We look among 11 films with (010) faces for one whose electron affinity is 3.707 eV, to within 0.080 eV. Each candidate is calculated separately with r2SCAN in the unnamed code. Earlier calculations give the band gap for each candidate, as follows.

```
candidate         crystal structure    film  band gap (eV)
Sc2Ge2Te4Se(010)                 Cm   8.6 Å            1.1
AlGaIn2P4(010)                   Cm   8.0 Å            1.7
Mg2Zn4Te3S3(010)                 Cm  18.5 Å            1.9
AlGaIn4As6(010)                  Cm  18.9 Å            0.9
InBiS2(010)                  P2_1/m  11.1 Å            0.7
SrAgBiSe3(010)               P2_1/m   4.2 Å            1.9
ZnHg2Te3(010)                  Imm2   6.7 Å            1.3
Al2SiGeO7(010)                   Cm   7.8 Å            3.6
PbO2(010)                      Pbcn  11.9 Å            0.5
SiGeSnN4(010)                P2_1/m   4.7 Å            0.3
Al2In2PN3(010)                   Cm   7.0 Å            1.4
```

For films with (010) faces, earlier results point one way: a larger band gap mostly comes with a smaller electron affinity. The choice of candidate follows this. Starting with AlGaIn2P4(010), we get an electron affinity of 3.978 eV. Above target. Next is Mg2Zn4Te3S3(010), with a larger band gap of 1.9 eV. Result: 3.670 eV. This crystal meets the condition, and the search ends here.